Picking a crystal by maximum zone-centre phonon frequency without LO shift from crystals that contain barium

Question: which of the 15 crystals that contain barium has a maximum zone-centre phonon frequency without LO shift of 567.2 cm⁻¹, within 30.0 cm⁻¹? I calculate the maximum zone-centre phonon frequency without LO shift with MACE-MPA-0 in MACE, one candidate at a time. Earlier calculations give the following bulk modulus for the candidates:

| candidate | bulk modulus (GPa) |
|---|---|
| BaSrO4 (I422) | 84 |
| Ba4Zr2HfSnO12 (P4/mmm) | 147 |
| Ba3ZrNb2O9 (P-3m1) | 150 |
| Ba2SnPbO6 (Fm-3m) | 120 |
| Ba3ZrSn2O9 (Cmmm) | 136 |
| Ba2NbAsO6 (P4/mmm) | 115 |
| Ba3Bi2O6 (I4/mmm) | 67 |
| CsBa2AsCl2 (P-6m2) | 19 |
| Ba3ZrSn2O9 (P4/mmm) | 137 |
| BaNi2AsP (I4mm) | 72 |
| CsBaI3 (Cmcm) | 11 |
| Ba2TaInO6 (P4/mmm) | 136 |
| Ba2CrReO6 (Fm-3m) | 116 |
| Ba2ScNbSe6 (Fm-3m) | 47 |
| BaCo2SbAsO8 (R3) | 56 |

Among crystals that contain barium, a higher bulk modulus has mostly gone with a higher maximum zone-centre phonon frequency without LO shift in earlier results, so I let the bulk modulus guide my choice.

The first crystal I calculate is Ba2NbAsO6, with a maximum zone-centre phonon frequency without LO shift of 608.3 cm⁻¹.

Above target, so I go to BaSrO4, with a lower bulk modulus of 84 GPa, and get 803.9 cm⁻¹.

The result for BaSrO4 moved away from the target, against the rule of thumb, so bulk modulus is not all that counts. I carry on. Since the value is too high, I pick Ba2ScNbSe6, whose bulk modulus is lower at 47 GPa. Result: 235.2 cm⁻¹.

The linear estimate from the last two results is a bulk modulus of roughly 69 GPa. The closest remaining candidate is Ba3Bi2O6, at 67 GPa. Result: 538.4 cm⁻¹.

This crystal meets the target of 567.2 cm⁻¹, and the search is over.